**Which of the crystals that contain sulfur has the required density**

Using r2SCAN in VASP, we calculate the density of 9 crystals that contain sulfur one by one until we find a value within 0.200 g/cm³ of 4.012 g/cm³. The candidates and their known mean atomic mass are listed below.

| candidate | structure | mean atomic mass (u) |
|---|---|---|
| Sn2Pb3Se4S | R3m | 121 |
| Mg2ZnCdS4 | P4/mmm | 44 |
| Ba4BiPS | I4mm | 117 |
| Mg7Zn2CdSe4S6 | P1 | 46 |
| MnCdS2 | Cm | 58 |
| Nb2S5 | C2/m | 49 |
| Sn4Se3S | P4/mmm | 93 |
| HgS | P6_3mc | 116 |
| AlAgTeS | I2_12_12_1 | 74 |

Among crystals that contain sulfur, a higher mean atomic mass has mostly gone with a higher density in earlier results, and this guides which candidate to try next.

We start with Nb2S5. It gives 2.744 g/cm³.

That is below the target, so the next candidate should have a higher mean atomic mass: AlAgTeS, whose mean atomic mass is 74 u. It gives 4.777 g/cm³.

According to a straight line through the two most recent results, the target corresponds to a mean atomic mass of about 65 u. The candidate closest to this value is MnCdS2, with 58 u, and it produces 4.088 g/cm³.

This crystal meets the target of 4.012 g/cm³ within the tolerance, so it is the one we were looking for, found after three runs.